The question addressed was at which biaxial strain in its plane the mean nearest-neighbour distance of In2SeS (single layer) attains 2.548 Å, within 0.002 Å. It was answered by LDA calculations performed with VASP. For this search, computations are limited to the settings -1.2, 0, +1.2 and +2.4 %.

The first run, at +1.2 %, gave 2.569 Å. A value that is too high has been obtained up to this point. Since stretching a crystal usually moves its atoms apart, the setting 0 % is selected next, and the result is 2.558 Å. A linear estimate from the two most recent runs gives about −1.1 %. Since −1.2 % is the nearest available setting, it was used. The result was 2.547 Å. The target of 2.548 Å is thus met within the tolerance, and the search is ended after three runs.